The question was which of 13 crystals that contain magnesium had a maximum zone-centre phonon frequency without LO shift of 383.61 cm⁻¹, within 40.00 cm⁻¹. The maximum zone-centre phonon frequency without LO shift was calculated for one candidate at a time with SevenNet-l3i5+D3(BJ) in SevenNet 0.13.0.

Values of mean nearest-neighbour distance from earlier calculations were available for all candidates and are given below.

```
candidate    structure  mean nearest-neighbour distance (Å)
MgGeO3            C2/m                                1.874
Mg2SbI             R3m                                2.720
Mg4Cd3Se3S4        R3m                                2.494
BaMgTeSe           R3m                                2.972
MgZnH4O4          C2/m                                1.199
Mg3Cd3Se2S4         Cm                                2.634
Mg4CdO5           Immm                                2.102
Mg2SiCO6           R32                                1.559
MgSc2SnO6         Imm2                                2.024
Mg7Se2S5         I-4m2                                2.459
Mg2PI              R3m                                2.519
Mg4ZnO5           Immm                                2.103
MgSc2HfO6         Imm2                                2.009
```

Among crystals that contain magnesium, a larger mean nearest-neighbour distance had mostly gone with a lower maximum zone-centre phonon frequency without LO shift in earlier results. The choice was guided by this.

1. First, Mg4CdO5 was taken, giving a maximum zone-centre phonon frequency without LO shift of 615.15 cm⁻¹.
2. To bring the value down, Mg4ZnO5 was calculated next, its mean nearest-neighbour distance being 2.103 Å and thus larger. The result was 602.39 cm⁻¹.
3. The result was too high, so a crystal with a larger mean nearest-neighbour distance was taken next: Mg7Se2S5, whose mean nearest-neighbour distance is 2.459 Å. It gave 397.66 cm⁻¹.

This crystal matched the target of 383.61 cm⁻¹, and the search was ended after three runs.